Choosing the strain along [001] under uniaxial stress that gives SiGe3 (P-4m2) a wanted band gap

The question is at which strain along [001] under uniaxial stress the band gap of SiGe3 (P-4m2) reaches 0.563 eV, within 0.020 eV. Calculations with r2SCAN in GPAW answer it. Calculations are available only at 0, +1.5, +3 and +4.5 %.

We begin with a run at +3 %. This gives 0.345 eV. This value is too low. One run does not show which way to go. A second run is therefore made at +4.5 %. It gives 0.223 eV. Drawing a straight line through the last two results gives about +0.3 % for the target. The nearest setting available is 0 %. It yields 0.553 eV. This is within the tolerance of the target. The search stops here.